## Which of the crystals that contain cobalt has the shear modulus we want?

The task is to find, among 10 crystals that contain cobalt, a crystal whose shear modulus is 58 GPa within 1 GPa. I run EAM in LAMMPS 22 Jul 2025 for one candidate after another. From earlier calculations I already know the mean nearest-neighbour distance of every candidate:

<table>
<tr><th>candidate</th><th>structure</th><th>mean nearest-neighbour distance (Å)</th></tr>
<tr><td>Fe2Co3Ni</td><td>P3m1</td><td>2.510</td></tr>
<tr><td>Co3Ni3Pt2</td><td>P4mm</td><td>2.536</td></tr>
<tr><td>CoNi2PdPt</td><td>Pm</td><td>2.555</td></tr>
<tr><td>CoNi2Cu</td><td>R-3m</td><td>2.497</td></tr>
<tr><td>Ti2Co3Ag</td><td>R-3m</td><td>2.600</td></tr>
<tr><td>Fe3Co10Pd</td><td>P3m1</td><td>2.504</td></tr>
<tr><td>Ti2CoCu</td><td>P4/mmm</td><td>2.651</td></tr>
<tr><td>FeCo2Ni3</td><td>C2/m</td><td>2.495</td></tr>
<tr><td>FeCo2Pt</td><td>C2/m</td><td>2.519</td></tr>
<tr><td>CoNi2</td><td>CdI2 type</td><td>2.443</td></tr>
</table>

I choose the candidates using a trend from earlier results: among crystals that contain cobalt, the shear modulus is mostly lower where the mean nearest-neighbour distance is larger.

The first candidate is Ti2CoCu, and its shear modulus comes out as 32 GPa.

Since the value is too low, I move to CoNi2PdPt, whose mean nearest-neighbour distance is smaller at 2.555 Å. The result is 57 GPa.

It matches the target of 58 GPa within the tolerance, so this is the crystal I was looking for.